We have 8 crystals that contain iron, and we want the one whose density comes to 8.793 g/cm³, give or take 0.100 g/cm³. Each candidate gets its own PBEsol calculation in GPAW. We don't have to calculate the mean atomic mass. It is already known for all candidates:

| candidate | mean atomic mass (u) |
|---|---|
| Fe2GeSn (P-6m2) | 76 |
| Ba2FeTeO6 (Fm-3m) | 55 |
| FeCoB2 (P2_1/m) | 34 |
| CrFe4SiB2 (I4/mcm) | 41 |
| In2FeO4 (spinel) | 50 |
| MnFeO3 (R3c) | 32 |
| Fe3SnC (Pm-3m) | 60 |
| FeCuSi2 (Pmn2_1) | 44 |

For crystals that contain iron, earlier results suggest that a higher mean atomic mass mostly goes with a higher density. That tells us which candidate to try.

Starting with Fe3SnC, the density is 9.040 g/cm³. The result exceeds the target, so a lower mean atomic mass is needed. In2FeO4 has 50 u and gives 6.460 g/cm³. A straight line through the last two results puts the target at a mean atomic mass of about 59 u. Of the crystals left, Ba2FeTeO6 comes closest with 55 u, and it gives 6.781 g/cm³. One thing to write down before we move on: this search finished without a hit. The rule we searched by and the numbers so far both point to a mean atomic mass between 55 u and 60 u, yet none of the candidates left untried has one in that range. Of everything we ran, Fe3SnC came closest, at 9.040 g/cm³.